Finding a crystal with a specified mean nearest-neighbour distance among crystals that contain titanium

We screen 11 crystals that contain titanium for a mean nearest-neighbour distance of 1.91 Å, with a tolerance of 0.03 Å. Each calculation uses r2SCAN in VASP 6.6.1 and treats a single candidate.

Each candidate is listed with its known mean atomic mass.

\begin{tabular}{lr}
\hline
candidate & mean atomic mass (u) \\
\hline
TiAs (NiAs type) & 61.39 \\
Li2TiTeO6 (R3) & 28.53 \\
Hf3TiAl2C2 (P-6m2) & 82.67 \\
BaSr2Ti3O9 (P-3m1) & 40.01 \\
Ti2TaAlRu4 (P4/mmm) & 88.49 \\
TiRuPb4O8 (Cmmm) & 78.98 \\
TiTaAl2C4 (C2/m) & 41.35 \\
KTiTlF6 (P3m1) & 45.04 \\
HfTi2MoSi8 (Pm) & 49.57 \\
TiTaSi2 (Pmm2) & 71.25 \\
TiWO5 (Pmn2\_1) & 44.53 \\
\hline
\end{tabular}

Previous results on crystals that contain titanium indicate that the mean nearest-neighbour distance is mostly larger where the mean atomic mass is higher. The search relies on this trend.

TiAs is calculated first. The result is 2.60 Å. This exceeds the target. The next candidate has a lower mean atomic mass. We choose Li2TiTeO6, with 28.53 u, which yields 1.92 Å. This lies within the tolerance, so this crystal is the one looked for.